Maximum zone-centre phonon frequency without LO shift of Mg3Sb2 (P-3m1) as a function of biaxial strain in the (0001) plane

For Mg3Sb2 (P-3m1), which biaxial strain in the (0001) plane gives a maximum zone-centre phonon frequency without LO shift of 258 cm⁻¹? Within 1 cm⁻¹ is close enough. Calculations with MACE-MPA-0+D3(BJ) in MACE 0.3.16 will tell. We can only run the calculations at -2.25, -1.5, -0.75 and 0 %.

The first run is at 0 %. It gives 250 cm⁻¹. The first setting was the outermost one available. Its value was too low. So the remaining choices all lie on one side. We try -1.5 % next and obtain 259 cm⁻¹. This is within the tolerance, so the search ends. If the runs are interpolated, exactly 258 cm⁻¹ falls at about -1.333 %.